The aim is to find the share of As replaced by Sb at which AlAs (rock salt) has a lattice parameter a of 5.5972 Å (tolerance 0.0200 Å). Calculations were run with PBEsol in the unnamed code. The available settings are limited to 0, 25, 50, 75 and 100 %.

The first run, at 50 %, gives 5.4904 Å. This is too low, and a single run does not show which direction to take, so a second run is made at 25 %. It gives 5.3762 Å. The last two runs, joined by a straight line, point to about 73 %. Taking the nearest available setting, 75 %, gives 5.5947 Å. This is within the tolerance of the target, so the search ends here.